The task is to find which of 16 films with (100) faces has an ionisation energy of 5.62 eV, within 0.10 eV. The ionisation energy is calculated for one candidate at a time with HSE06@PBE in GPAW 26.7.0. The calculations used structures previously relaxed with PBEsol. The candidates and their band gap, known from earlier calculations, are as follows.

```
candidate	crystal structure	film	band gap (eV)
Si3GeSn2(100)	Imm2	6.2 Å, H-capped	1.7
AlGaInN3(100)	P2_1	4.9 Å	1.9
RbTlO(100)	P4/nmm	10.2 Å	1.0
SiGe4(100)	C2/m	11.5 Å, H-capped	1.6
Hf2SeO3(100)	–	10 Å, Se at the surface	1.7
ZnCd2SeS2(100)	Imm2	8.1 Å	2.7
HfO2(100)	P4_2/nmc	3.6 Å	5.6
BaHCl(100)	P4/nmm	4.3 Å	5.0
Na5Br2Cl3(100)	C2/m	4.5 Å	5.8
Ga3AsP2(100)	Cmc2_1	11.6 Å	2.0
Mg3H2I2Cl2(100)	–	7 Å, I at the surface	3.4
Al3Ga2Sb5(100)	C2	19.4 Å	0.9
Zn2CdTe3(100)	I-4m2	8.8 Å	2.4
NaInTeSe(100)	C2/m	8.0 Å	2.6
BaZnAsF(100)	P4/nmm	4.2 Å	1.7
Mg2HgTe2Se(100)	Imm2	4.5 Å	2.6
```

Within films with (100) faces, earlier results associate a larger band gap mostly with a higher ionisation energy, which guides the choice.

The search begins with Al3Ga2Sb5(100), which gives 4.83 eV.

This is below the target, so a crystal with a larger band gap is taken next: Ga3AsP2(100), with a band gap of 2.0 eV. It gives 5.66 eV.

This meets the target within the tolerance, and the crystal sought is thus identified.